### The biaxial strain in the (0001) plane at which In6As5P (P3m1) reaches a target density

The question is which biaxial strain in the (0001) plane gives In6As5P (P3m1) a density of 5.288 g/cm³, within 0.020 g/cm³. It is answered by calculations with PBEsol, carried out in the unnamed code. Calculations are available only at the following settings: -2.4, -1.2, 0, +1.2 and +2.4 %.

The first run, at +1.2 %, gives 5.379 g/cm³. The next run uses +2.4 % and gives 5.290 g/cm³. This choice follows from the value so far being too high, since stretching a crystal usually lowers its density. This value is acceptable, being within the tolerance, and the search concludes with two runs in all.